## Formation energy as a selection criterion for crystals that contain nickel

Among 11 crystals that contain nickel, which one has a formation energy of 0.55 eV/atom, to within 0.01 eV/atom? Candidates are calculated one after the other with MACE-MPA-0 in MACE. The following table gives the mean nearest-neighbour distance of each candidate, taken from previous calculations.

| candidate | mean nearest-neighbour distance (Å) |
|---|---|
| NiRu7 (Im-3m) | 2.630 |
| Co3Ni4Pd8Pt (R3m) | 2.588 |
| AlNi2W (Heusler) | 2.557 |
| NiIr (Imma) | 2.603 |
| Zr2TiNiSi4 (Pm) | 2.489 |
| FeCo2Ni4Pt (P4mm) | 2.513 |
| InCoNi2Sb (P3m1) | 2.494 |
| NbVNi6 (C2/m) | 2.532 |
| FeCoNi2 (I-4m2) | 2.513 |
| Fe3Ni2Ir4Si3 (P-3m1) | 2.409 |
| VNi2 (Immm) | 2.528 |

The selection of candidates is guided by earlier results for crystals that contain nickel, in which a larger mean nearest-neighbour distance mostly goes with a higher formation energy.

For Fe3Ni2Ir4Si3, the first crystal considered, the calculation gives -0.29 eV/atom. This is too low, so a crystal with a larger mean nearest-neighbour distance is chosen next: Co3Ni4Pd8Pt, with a mean nearest-neighbour distance of 2.588 Å. It gives 0.06 eV/atom. The value lies below the target. The search therefore moves to NiRu7, whose mean nearest-neighbour distance of 2.630 Å is larger, and obtains 0.55 eV/atom. With this result the search is complete after three runs. The crystal matches 0.55 eV/atom within the tolerance.